This search aimed to find the pressure that brings the maximum zone-centre phonon frequency without LO shift of NiIr11 (P-6m2) to 263.7 cm⁻¹, within 0.7 cm⁻¹. All runs used PET-OMAD-S in UPET 0.3.1. Only the settings 0, 2, 4 and 6 GPa were available for the runs.

We started at 0 GPa, which gave 258.8 cm⁻¹.
After the first run at the end of the range gave too low a value, the only settings left were on one side of it. We ran 4 GPa next. The result was 268.4 cm⁻¹.
The last two runs, joined by a straight line, pointed to about 2.0 GPa. The next run was at 2 GPa, the nearest available setting, and gave 263.5 cm⁻¹.
This was within the tolerance, so the search ended after three runs.

The table below lists every run in the order it was carried out.

```
pressure (GPa)  max. phonon at Γ, no LO shift (cm⁻¹)
0                                              258.8
4                                              268.4
2                                              263.5
```